Searching among crystals of three elements for a given minimum direct gap

With PBE0@PBE in GPAW 26.7.0, the minimum direct gap of 10 crystals of three elements is calculated in turn to find one within 0.10 eV of 1.86 eV. These calculations use structures previously relaxed with PBEsol. Known values of mean atomic mass for the candidates:

| candidate | structure | mean atomic mass (u) |
|---|---|---|
| AlGa2Sb3 | I-4m2 | 88.6 |
| LiNbCl6 | R-3 | 39.1 |
| KNbO3 | P4mm | 36.0 |
| KClO3 | Pnma | 24.5 |
| LaTa3O9 | C2/m | 63.5 |
| Si4GeC5 | P3m1 | 24.5 |
| LiInO2 | R-3m | 38.4 |
| InAlSb2 | I-42d | 96.3 |
| Ta2Pt3Se8 | Pbam | 121.5 |
| Li4SO | P-43m | 12.6 |

In earlier results for crystals of three elements, mean atomic mass and minimum direct gap mostly move in opposite directions, a higher mean atomic mass coming with lower values of minimum direct gap. The next candidate is chosen accordingly. The first candidate is Li4SO, with a minimum direct gap of 4.70 eV. The value is too high, so LaTa3O9 is tried next for its higher mean atomic mass of 63.5 u. It gives 5.03 eV. The result for LaTa3O9 moved away from the target, against the rule of thumb, so the mean atomic mass is not all that counts. The search goes on. With the last result too high, Ta2Pt3Se8 is chosen next for its higher mean atomic mass of 121.5 u. Its calculation gives 1.93 eV. That meets the target of 1.86 eV, and the search stops after three runs.